Here we're looking for the biaxial strain in the (110) plane that gives Ag (fcc) a Fermi velocity of 14.749 ×10⁵ m/s, within 0.008 ×10⁵ m/s. The calculations are done with r2SCAN+D3(BJ) in VASP. All structures had already been relaxed with r2SCAN before these calculations. Keep in mind that the choices are -1.5, -0.75, 0, +0.75 and +1.5 %. We can't do a run at any other setting.

At +1.5 %, the result is 14.638 ×10⁵ m/s. Here the first run already used the outermost setting and landed too low. With only one side left to try, we take 0 %, and the result is 14.715 ×10⁵ m/s. A straight line through the last two runs hits the target at about −0.66 %. The nearest setting we can use is −0.75 %, which gives 14.753 ×10⁵ m/s. This result meets the target within the tolerance, and with three runs made, we're finished.

Here are all the runs from above, in the order we did them.

| strain (%) | mean Fermi velocity (×10⁵ m/s) |
|---|---|
| 1.5 | 14.638 |
| 0 | 14.715 |
| −0.75 | 14.753 |